The task is to find, among 15 crystals that contain oxygen, a crystal whose band gap is 6.3 eV, within 0.3 eV. Each candidate is calculated in turn with PBE0 as implemented in the unnamed plane-wave code. The table below lists the known mean atomic mass of every candidate.

| candidate | mean atomic mass (u) |
|---|---|
| SiO2 (I-42d) | 20.03 |
| CuO (Cc) | 39.77 |
| SrO (CsCl type) | 51.81 |
| SiO2 (P4_12_12) | 20.03 |
| BaSnO3 (cubic perovskite) | 60.81 |
| PbO (zinc blende) | 111.60 |
| HfO2 (fluorite) | 70.16 |
| KNbO3 (Amm2) | 36.00 |
| Li2O (antifluorite) | 9.96 |
| HfO2 (P4_2/nmc) | 70.16 |
| BeO (wurtzite) | 12.51 |
| BaTiO3 (Amm2) | 46.64 |
| SiO2 (P4_2/nmc) | 20.03 |
| SnO (rock salt) | 67.35 |
| Mg3SnO (Pm-3m) | 41.52 |

Among crystals that contain oxygen, a higher mean atomic mass has mostly gone together with a smaller band gap in earlier results, and the choice of candidates is guided by this. For PbO, the first candidate, the band gap comes out as 1.7 eV. This is too low, so a crystal with a lower mean atomic mass comes next: HfO2 (fluorite), whose mean atomic mass is 70.16 u. It gives 6.2 eV. This value agrees with the target of 6.3 eV within the tolerance, so this crystal is the one looked for.